### Picking a crystal with a given electron affinity from films with (10-10) faces

We are looking for a crystal among 10 films with (10-10) faces with an electron affinity of 4.3 eV, give or take 0.1 eV. Each candidate is calculated in turn with PBEsol in VASP. We relaxed the structures with PBE first and then ran the calculations on them.

The table below lists the band gap for each candidate, as found in earlier calculations.

| candidate | crystal structure | film | band gap (eV) |
|---|---|---|---|
| ZnSe(10-10) | wurtzite | 10.5 Å | 1.58 |
| HgSe(10-10) | P3_221 | 8.7 Å | 1.07 |
| TiSiC2(10-10) | P6_3mc | 14.0 Å | 0.49 |
| AlN(10-10) | wurtzite | 13.5 Å | 2.66 |
| Cs2BrCl(10-10) | R-3m | 4.4 Å | 3.44 |
| Li3YBi2(10-10) | P-3m1 | 8.1 Å | 0.21 |
| K2Si2Pb2O7(10-10) | P-3 | 9.9 Å | 3.16 |
| MgS(10-10) | P6_3mc | 3.5 Å | 1.12 |
| GaN(10-10) | wurtzite | 8.4 Å | 1.47 |
| NaSrP(10-10) | P-62m | 13.3 Å | 0.57 |

To choose among the candidates, we lean on earlier results for films with (10-10) faces. In those, a larger band gap mostly came with a smaller electron affinity.

Starting with AlN(10-10), we get 3.0 eV.

Since that falls short, we go for a smaller band gap. GaN(10-10), with a band gap of 1.47 eV, gives 4.3 eV.

The result falls inside the tolerance, so this crystal is the one we were after.